Here is how I searched the 10 crystals of space group Imm2 for one with an effective electron mass of 0.558 mₑ, to within 0.010 mₑ. Each effective electron mass was calculated separately with r2SCAN in VASP. Before these calculations, the structures were relaxed with PBEsol. Each candidate's minimum direct gap was already available from earlier calculations, and the table below lists them.

```
candidate  minimum direct gap (eV)
LuGaO3                       4.086
YScGaN3                      2.075
SiGe                         0.613
Zn3Te2Se                     1.675
ScAlInN3                     2.631
Si5Sn                        0.766
Si3Ge2Sn                     0.461
In3AsP2                      0.746
Cd2HgSe2S                    0.584
In3SbP2                      0.386
```

For crystals of space group Imm2, earlier results show the minimum direct gap and effective electron mass mostly rise together: where the minimum direct gap is larger, the effective electron mass is mostly larger as well. That guided the choice.

The first candidate was In3SbP2, with an effective electron mass of 0.045 mₑ.

Being too low, the result pointed to a crystal with a larger minimum direct gap. That was ScAlInN3, at 2.631 eV, with a result of 0.555 mₑ.

This time the result was 0.555 mₑ for ScAlInN3, close enough to 0.558 mₑ, and two runs had been enough.